LiBr (rock salt): finding the pressure that gives the wanted Debye temperature

For LiBr (rock salt), which pressure gives a Debye temperature of 417.1 K? A result within 7.0 K counts. We find out with PBEsol in VASP. The calculations can be done at 0, 5, 10 and 15 GPa. No other settings are available.

The first try is at 0 GPa, and it gives 279.4 K.

The first run sat at one end of the settings, and the value was too low. There is nowhere to go but the other way. So the next run uses 5 GPa, which gives 339.2 K.

Draw a straight line through the last two results. It hits the target near 11.5 GPa. We run at 10 GPa, the closest setting we have, and get 382.3 K.

The linear estimate from the last two runs is about 14.0 GPa. The nearest setting is 15 GPa. There we get 416.9 K.

This is close enough to the target of 417.1 K, and we stop after four runs.